At which biaxial strain in the (0001) plane does the density of Ge (P6_3/mmc) come to 5.62 g/cm³, to within 0.03 g/cm³? Calculations with rSCAN in VASP 6.6.1 are used to find out. Runs are limited to -4.5, -3, -1.5 and 0 %.

The first run, at 0 %, gives 5.25 g/cm³. Stretching a crystal usually lowers its density, and the value so far is too low. The next run accordingly uses −1.5 % and yields 5.39 g/cm³. A straight line through the last two points meets the target at about −4.0 %, so the next run is at −4.5 %, the nearest available setting. It gives 5.67 g/cm³. With the target between the values at −4.5 % and −1.5 %, the next setting is −3 %. The result is 5.53 g/cm³. Settings −4.5 % and −3 % are adjacent among those available, and the target of 5.62 g/cm³ lies between their results. Neither result is within the tolerance. The closest is that of −4.5 %, at 5.67 g/cm³. Linear interpolation between the two results reaches 5.62 g/cm³ at about −4.0 %.

A complete list of the runs, in order of execution, follows.

| strain (%) | density (g/cm³) |
|---|---|
| 0 | 5.25 |
| −1.5 | 5.39 |
| −4.5 | 5.67 |
| −3 | 5.53 |